Question: which of 8 crystals of three elements reaches a maximum zone-centre phonon frequency without LO shift of 166.0 cm⁻¹, within 10.0 cm⁻¹? Candidates are taken one by one and calculated with PBE in Quantum ESPRESSO 7.5. Earlier calculations give the following values of volume per atom for the candidates.

```
candidate,structure,volume per atom (Å³)
Al4AsP3,P-43m,21.5
BaLiF3,cubic perovskite,13.2
NaAu3Se2,P-3m1,28.0
Zn2CdS3,Imm2,21.9
CsKI2,P-3m1,53.0
Li2ZrN2,P-3m1,10.2
ZnCd2S3,I-4m2,23.9
KMgAs,P4/nmm,27.4
```

To choose among the candidates, we use what earlier results show for crystals of three elements: a larger volume per atom mostly comes with a lower maximum zone-centre phonon frequency without LO shift.

First calculated: KMgAs, giving 289.9 cm⁻¹.

Since the value lies above the target, we take NaAu3Se2, whose volume per atom is larger at 28.0 Å³. Its result is 234.3 cm⁻¹.

The result is too high. We move to a crystal with a larger volume per atom, CsKI2 (53.0 Å³), which gives 105.3 cm⁻¹.

The runs are finished, with no crystal reaching the target. The search rule and the results collected so far suggest a volume per atom between 28.0 Å³ and 53.0 Å³. Among the candidates not yet tried, none falls between these two values. The best result came from CsKI2, at 105.3 cm⁻¹.